Aim: among 9 crystals that contain oxygen, find one with a volume per atom of 13.50 Å³ (tolerance 0.10 Å³). Each candidate is calculated in turn with PBEsol, using the unnamed code.

The table gives the mean atomic mass of every candidate, already known before the search.

| candidate | structure | mean atomic mass (u) |
|---|---|---|
| VPbO3 | P4mm | 61.23 |
| IrO | zinc blende | 104.11 |
| BaPbO3 | Imma | 78.51 |
| Cu2O | Pn-3m | 47.70 |
| TiO2 | I4_1/amd | 26.62 |
| Al2O3 | P-3m1 | 20.39 |
| TlPO4 | Cmcm | 49.89 |
| Zn3Sb4O6F6 | I-43m | 47.01 |
| NbO2 | rutile | 41.63 |

Guide for the search: among crystals that contain oxygen, the mean atomic mass and the volume per atom have mostly risen together in earlier results, a higher mean atomic mass going with a larger volume per atom.

Run 1: Al2O3, with a volume per atom of 12.33 Å³. Too low, so next a crystal with a higher mean atomic mass: NbO2 (mean atomic mass 41.63 u), which gives 11.65 Å³. This went the wrong way. NbO2 does not follow the rule, so there is more to it than the mean atomic mass. Search continues. Since the last result is too low, tried BaPbO3 (a higher mean atomic mass, 78.51 u) and got 15.67 Å³. From a linear estimate the target should lie at a mean atomic mass of about 58.60 u. The nearest candidate still untried is VPbO3, at 61.23 u, which gives 13.54 Å³. This crystal meets the target of 13.50 Å³. Search ended after four runs.